Which pressure gives Sc2AlGaN4 (R3m) the wanted volume per atom

For Sc2AlGaN4 (R3m), we vary the pressure and calculate the volume per atom with PET-OMat-S in UPET until it meets 10.314 Å³, within 0.020 Å³. The available runs cover 0, 3, 6 and 9 GPa and no other settings.

The search begins at 3 GPa, with a result of 10.176 Å³.
The value so far is too low. Since pressure lowers the volume per atom, the search moves to 0 GPa, which gives 10.323 Å³.
The result matches the target of 10.314 Å³ within the tolerance, and the search stops after two runs.